Among 14 crystals of space group P2_1/c, one with a formation energy of -0.81 eV/atom, within 0.10 eV/atom, is sought. Each candidate gets a separate PBE calculation in Quantum ESPRESSO.

Each candidate's mean atomic mass is known in advance and listed below.

```
candidate	mean atomic mass (u)
SnPS3	49.17
ScAl2InO6	30.97
Ba2Bi2O5	85.85
BaPSe3	81.04
LaAgTeSe	113.34
TaNO	70.32
CdNiSb4	109.69
HfO2	70.16
SnPSe3	77.32
GeSnO4	42.56
SnPTe3	106.50
WO2	71.95
TiVO4	27.13
RhSi	65.50
```

In earlier results for crystals of space group P2_1/c, those with a higher mean atomic mass mostly have a higher formation energy. The choice of candidate follows this trend.

The first candidate is TiVO4, with a formation energy of -2.67 eV/atom. Too low, so the search moves to a higher mean atomic mass and takes SnPSe3 (77.32 u), which yields -0.25 eV/atom. A linear estimate gives a mean atomic mass of about 65.71 u for the target. Among those left, RhSi with 65.50 u is closest, and its value is -0.81 eV/atom. That matches the target of -0.81 eV/atom, so this is the crystal sought. The search ends after three runs.